Looking among crystals that contain rhodium for one with the wanted longitudinal speed of sound

The question here is which of 14 crystals that contain rhodium has a longitudinal speed of sound of 4.978 km/s, within 0.070 km/s. The longitudinal speed of sound is calculated with SevenNet-0 in SevenNet, one candidate at a time.

Below, each candidate is listed with its mean atomic mass, which was known beforehand.

```
candidate,mean atomic mass (u)
Fe2Rh2N (P4/mmm),66.30
Co2RhIr (R-3m),103.25
InCuAgRh (Pmmm),97.29
Co13Rh3 (Cmm2),67.18
Co3Rh (Cu3Au type),69.93
PtRhRu2 (P3m1),125.03
CoRh (WC type),80.92
AlCoRh (Pmmm),62.94
Al2CoRh (Heusler),53.95
Cu2PtRh (C2/m),106.27
LiYbRhSb (F-43m),101.17
FeCoPtRh (Pmmm),103.19
TiNbRhMo (F-43m),84.91
Co2Rh3Ru7 (P-62m),94.51
```

Earlier results for crystals that contain rhodium show that those with a higher mean atomic mass mostly have a lower longitudinal speed of sound, so I used that to guide the choice. The first candidate was TiNbRhMo, with a longitudinal speed of sound of 5.262 km/s. Too high, so the search moved to a higher mean atomic mass. The next candidate, InCuAgRh with 97.29 u, gave 4.074 km/s. Drawing a straight line through the last two results, the target should lie near a mean atomic mass of 87.87 u. The closest remaining candidate is Co2Rh3Ru7 (94.51 u), which gave 4.936 km/s. Since that is close enough to 4.978 km/s, this crystal is the one the search was meant to find, and the search ends after three runs.